## Screening of crystals that contain tantalum by elastic constant C44

An elastic constant C44 of 70.0 GPa, within 1.0 GPa, is the target of this search among 11 crystals that contain tantalum. For each candidate, the elastic constant C44 is obtained from a separate PET-OMat-S calculation in UPET.

Earlier calculations provide the formation energy for each candidate. These values are collected below.

```
candidate       structure  formation energy (eV/atom)
TaNbVC3              P3m1                      −0.521
TaIrGe       half-Heusler                      −0.580
Ta3VN2               P3m1                      −0.847
Sc2Ta2Al3          P6/mmm                      −0.315
TaMn6Al3As3         P-6m2                      −0.243
TiTa2Co8W            P3m1                      −0.185
TaGeC2               P3m1                       0.226
Ta2W3MoN6            P3m1                      −0.346
TaAl2C2          P6_3/mmc                      −0.163
TiTaCoRu             P4mm                      −0.400
Ta3NbMo4           P4/mmm                      −0.158
```

For crystals that contain tantalum, it is known from earlier results that a higher formation energy is mostly accompanied by a lower elastic constant C44. This trend is used to select the next candidate.

A first calculation is made for Ta3NbMo4, yielding 42.1 GPa. This result is below the target, so a crystal with a lower formation energy is taken next: Sc2Ta2Al3, whose formation energy is −0.315 eV/atom. It gives 69.8 GPa. With this result inside the tolerance, the crystal is identified as the one sought, after two runs.